For Zn5Au (P-62m), we look for the share of Zn replaced by Al that gives a lattice parameter a of 4.625 Å (within 0.008 Å). Calculations with r2SCAN in the unnamed code will tell us. Runs are possible at 0, 3.33, 6.67 and 20 %, and at no other setting.

Run one, at 3.33 %, gives 4.692 Å.

The result lies above the target. One run gives no direction, so we test 20 %. That gives 4.630 Å. That meets the tolerance. No further runs are needed.